Finding a crystal with a wanted Young's modulus among crystals that contain potassium

The aim is to find, among 13 crystals that contain potassium, one with a Young's modulus of 118 GPa (tolerance 10 GPa). Each candidate is calculated in turn with PBE in VASP 6.6.1. From earlier calculations, the candidates have the following mean nearest-neighbour distances:

```
candidate	structure	mean nearest-neighbour distance (Å)
KSrCl3	P4/mbm	2.968
KLiTa2O6	Cmmm	2.144
KTlBr2	P-3m1	3.367
KNaSe	half-Heusler	3.183
K3TlCl4	Pm-3m	3.210
KNaNbSbO6	F-43m	2.158
K2MgZnF6	Fm-3m	2.197
KNbO3	Amm2	2.077
K2BaS2	P-3m1	3.120
Cs3KSe6	Cm	2.868
KNa2PS4	I-42m	2.411
KHgCl3	cubic perovskite	2.891
CsKTe3	Cmc2_1	3.210
```

For crystals that contain potassium, earlier results mostly pair a larger mean nearest-neighbour distance with a lower Young's modulus, and this guides the search. Starting with KNa2PS4, the Young's modulus comes out as 25 GPa. Below the target, hence KNbO3 next, whose mean nearest-neighbour distance of 2.077 Å is smaller. Result: 117 GPa. That is within tolerance. This crystal is the one looked for, and the search ends.